Search over biaxial strain in the (001) plane for HfTi3O8 (Cm). Goal: mean nearest-neighbour distance 1.847 Å ± 0.001 Å. Each run uses PET-MAD-S 1.6+D3(BJ) in UPET 0.3.1. The available settings are limited to -3.6, -2.4, -1.2 and 0 %.

The search begins at 0 %, with a result of 1.874 Å.

Current result: too high. Because stretching a crystal usually moves its atoms apart, the search moves to −2.4 %. Result: 1.855 Å.

By a linear estimate the target lies at about −3.4 %. The next run is at the nearest available setting, −3.6 %: 1.847 Å.

The result lies within tolerance. Total: three runs.